We look for the biaxial strain in the (001) plane that brings the mean nearest-neighbour distance of Bi2S2O (P4/nmm) to 2.492 Å within 0.001 Å, calculating with r2SCAN+D3(BJ) in VASP 6.6.1. We can perform runs at -2.25, -1.5, -0.75 and 0 %, but at no other settings.

At 0 %, the starting point, the calculation gives 2.498 Å. Because stretching a crystal usually moves its atoms apart, a result that is too high tells us which side to search next. The protocol takes -1.5 % and obtains 2.487 Å. From the last two results a linear estimate of -0.82 % follows. The nearest available setting to this is -0.75 %, which gives 2.492 Å. That is within the tolerance, and no further run is needed.

Each run mentioned above appears once in the table below, in the order of execution.

| strain (%) | mean nearest-neighbour distance (Å) |
|---|---|
| 0 | 2.498 |
| -1.5 | 2.487 |
| -0.75 | 2.492 |